Finding a crystal with a chosen change in volume per atom among arsenic-doped crystals

The change in volume per atom should be 4.33 %, within 0.30 %. Candidates: 11 arsenic-doped crystals, calculated in turn with r2SCAN+rVV10 in the unnamed plane-wave code.

From earlier calculations, the distance to the site's neighbours of each candidate is known:

```json
[
  {"candidate": "BaSrTi2O6", "crystal structure": "R3m", "defect": "As-doped, cell of 30 atoms", "mean distance to neighbours (Å)": 2.4317},
  {"candidate": "V2O5", "crystal structure": "Pmmn", "defect": "As-doped, cell of 28 atoms", "mean distance to neighbours (Å)": 1.7218},
  {"candidate": "GeSn6C5", "crystal structure": "P3m1", "defect": "As-doped, cell of 36 atoms", "mean distance to neighbours (Å)": 2.5912},
  {"candidate": "BaTiO3", "crystal structure": "Amm2", "defect": "As-doped, cell of 40 atoms", "mean distance to neighbours (Å)": 2.3678},
  {"candidate": "WMoSe2S2", "crystal structure": "P3m1", "defect": "As-doped, cell of 36 atoms", "mean distance to neighbours (Å)": 2.5300},
  {"candidate": "WMoTe4", "crystal structure": "P-6m2", "defect": "As-doped, cell of 24 atoms", "mean distance to neighbours (Å)": 2.5210},
  {"candidate": "YSi3", "crystal structure": "I4/mmm", "defect": "As-doped, cell of 32 atoms", "mean distance to neighbours (Å)": 2.6901},
  {"candidate": "Cu2SiS3", "crystal structure": "Cmc2_1", "defect": "As-doped, cell of 36 atoms", "mean distance to neighbours (Å)": 2.3086},
  {"candidate": "PdSe2", "crystal structure": "Pa-3", "defect": "As-doped, cell of 24 atoms", "mean distance to neighbours (Å)": 2.5062},
  {"candidate": "InGe2SbTe5", "crystal structure": "P3m1", "defect": "As-doped, cell of 36 atoms", "mean distance to neighbours (Å)": 2.9668},
  {"candidate": "SnS2", "crystal structure": "CdI2 type", "defect": "As-doped, cell of 27 atoms", "mean distance to neighbours (Å)": 2.5115}
]
```

Among arsenic-doped crystals, a larger distance to the site's neighbours has mostly gone with a smaller change in volume per atom in earlier results. The search uses this to pick candidates.

The search starts at As-doped YSi3, which gives a change in volume per atom of 0.79 %. Below target. Next is As-doped Cu2SiS3, with a smaller distance to the site's neighbours of 2.3086 Å: 0.95 %. Too low. As-doped V2O5, whose distance to the site's neighbours is 1.7218 Å, is smaller in distance to the site's neighbours and gives 4.20 %. That is within the tolerance around the target of 4.33 %, so this crystal is the answer. The search took three runs.